Task: find the shear strain between [11-20] and [1-100] at which KNbO3 (R3m) has an effective electron mass of 0.60 mₑ (tolerance 0.01 mₑ). Calculations are run with PBEsol in the unnamed plane-wave code. Runs are possible only at the following settings: 0, +0.75, +1.5 and +2.25 %.

The first run is made at 0 %. Result: 0.67 mₑ. The first run was made at an end of the available range and gave a value that was too high, so only settings on one side remain. +0.75 % was run next and gave 0.65 mₑ. A straight line through the last two runs reaches the target at about +2.62 %. The nearest available setting, +2.25 %, gives 0.57 mₑ. By a straight line through the two latest results, the target lies at about +1.69 %. The run at +1.5 %, nearest to it, gives 0.60 mₑ. The result lies within the tolerance of the target, so the search was ended after four runs.